Selecting one of the crystals of space group C2/m by its minimum direct gap

The search covered 10 crystals of space group C2/m, and the aim was a minimum direct gap of 1.43 eV, within 0.04 eV. The minimum direct gap was obtained for each candidate in turn with PBEsol in GPAW.

Earlier calculations had already given the formation energy for every candidate. These values are collected below.

```
candidate   formation energy (eV/atom)
CdPb5S6                        -0.5431
CdPb5Se6                       -0.5120
Ge3SnO8                        -1.7343
TaAlN2O                        -1.4330
Sc3AlIn2N6                     -1.1313
Bi4PIO4                        -0.8939
HfSiSn2O8                      -2.3597
Sc4AlInN6                      -1.5054
Sr2HfSnN4                      -0.8966
CdPb5Te6                       -0.3376
```

Among crystals of space group C2/m, a higher formation energy had mostly gone with a smaller minimum direct gap in earlier results. The choice of candidates followed this trend. The search began with Sc3AlIn2N6, which gave 1.32 eV. As the value was below the target, Sc4AlInN6 was calculated next, having a lower formation energy, -1.5054 eV/atom. It gave 1.61 eV. A straight line through the two most recent results met the target at a formation energy of about -1.2732 eV/atom. Since TaAlN2O came nearest with -1.4330 eV/atom, it was taken next and gave 1.42 eV. This crystal matched the target, and the search was complete after three runs.